Calculations with r2SCAN in GPAW are used to find, among 10 crystals of three elements, a crystal with a minimum direct gap of 2.183 eV, within 0.100 eV. The candidates are treated one at a time. The crystal structures used in these calculations had previously been relaxed with PBEsol.

Each candidate is listed below together with its mean atomic mass, which is already known.

```
candidate,mean atomic mass (u)
MgHgSe2 (P6_3mc),95.7
GaAlAs2 (R3m),61.6
AlBN2 (P3m1),16.5
Cs2PdI6 (I4/mmm),126.0
Al3BiO6 (Cm),38.6
Ba2ZnN2 (I4/mmm),73.6
Ca6SnO8 (Fm-3m),32.5
RbNaO (P4/nmm),41.5
VInO4 (I4_1/a),38.3
CuInS2 (R3m),60.6
```

The choice of candidates draws on earlier results for crystals of three elements, which indicate that a higher mean atomic mass mostly goes together with a smaller minimum direct gap. The first candidate is RbNaO, with a minimum direct gap of 1.443 eV. This value is too low, so a crystal with a lower mean atomic mass is considered next: Ca6SnO8, whose mean atomic mass is 32.5 u. It gives 3.896 eV. A linear estimate from the last two results puts the target near a mean atomic mass of 38.8 u. The closest remaining candidate is Al3BiO6 (38.6 u), which yields 0.540 eV. To raise the result, a candidate with a lower mean atomic mass is selected, namely VInO4 (38.3 u). It yields 2.122 eV. As this value is within the tolerance of the target, the search is concluded, and this crystal is the one sought.